## Tuning the bulk modulus of Si (P6_3/mmc) by share of Si replaced by C

The share of Si replaced by C required for Si (P6_3/mmc) to have a bulk modulus of 299 GPa, within a tolerance of 20 GPa, is found through a series of PBEsol calculations in VASP 6.6.1. Runs can be carried out at 0, 25, 50, 75 and 100 %, and at no other setting.

The first run, at 50 %, gives 222 GPa. This value is too low, and a single run does not show which direction to take, so a second run is made at 100 %. It gives 452 GPa. The last two runs, joined by a straight line, point to roughly 67 %. At 75 %, the closest setting that can be used, the result is 287 GPa. This value lies within the tolerance of the target, so the search stops here.